Finding the share of Hf replaced by Zr that gives HfO2 (P2_1/c) a chosen band gap

For HfO2 (P2_1/c), which share of Hf replaced by Zr gives a band gap of 4.269 eV? Within 0.020 eV is close enough. Calculations with r2SCAN+D3(BJ) in the unnamed plane-wave code will tell. Structural relaxation was done first, with r2SCAN, not with the method used for the values here. The available settings are 0, 25, 50, 75 and 100 %. No others can be run.

We start at 50 %. The result is 4.340 eV. The value is above the target. To find out which way to move, we add a run at 75 %. This gives 4.219 eV. We stop here with no setting found. Between the neighbours 50 % and 75 %, the results straddle 4.269 eV. Neither is within the tolerance. 75 % is nearest, giving 4.219 eV. A straight line through both results hits the target at around 65 %.